To determine the share of Nb replaced by V that gives TaNbN (Cm) a density of states near the Fermi level of 0.497 states/eV per atom (within 0.006 states/eV per atom), I performed calculations with PBEsol in VASP. The available data are limited to the settings 0, 33.3, 66.7 and 100 %.

At 33.3 %, the starting point, the result is 0.452 states/eV per atom. This is too low. Since one run does not tell me in which direction to move, I made a second run at 100 %, which gives 0.521 states/eV per atom. A linear estimate from the last two results places the target near 77 %. I therefore ran at 66.7 %, the closest setting available, which gives 0.498 states/eV per atom. The result falls within the tolerance, and three runs were enough to reach it.

Every run mentioned above is listed in the next table, in the sequence in which I carried them out.

\begin{tabular}{lr}
\hline
share replaced (\%) & DOS within 0.4 eV of the Fermi level (states/eV per atom) \\
\hline
33.3 & 0.452 \\
100 & 0.521 \\
66.7 & 0.498 \\
\hline
\end{tabular}